Which of the crystals of space group I-4m2 has the wanted effective hole mass

This search goes through 9 crystals of space group I-4m2 to find one with an effective hole mass of 3.71 mₑ, within 0.10 mₑ. Candidates are calculated one by one with AM05, using VASP. Earlier calculations give the band gap of each candidate, as listed below.

| candidate | band gap (eV) |
|---|---|
| AlGa2Sb3 | 0.368 |
| AlGa4P5 | 1.517 |
| HfGeO4 | 2.983 |
| Ga2CuPS2 | 0.495 |
| AlB2PN2 | 0.830 |
| GaB2PN2 | 0.784 |
| LuScV2O8 | 2.665 |
| AlGa2As3 | 0.859 |
| Al3SbAs2 | 1.148 |

The choice is guided by earlier results for crystals of space group I-4m2. In these, the crystals with a larger band gap mostly also have a larger effective hole mass.

1. Candidate 1 is Al3SbAs2, with a calculated effective hole mass of 0.21 mₑ.
2. The value is short of the target, so a crystal with a larger band gap comes next. For HfGeO4, with 2.983 eV, the result is 3.71 mₑ.

The value is within the tolerance. This crystal is therefore the one sought, and the search ends after two runs.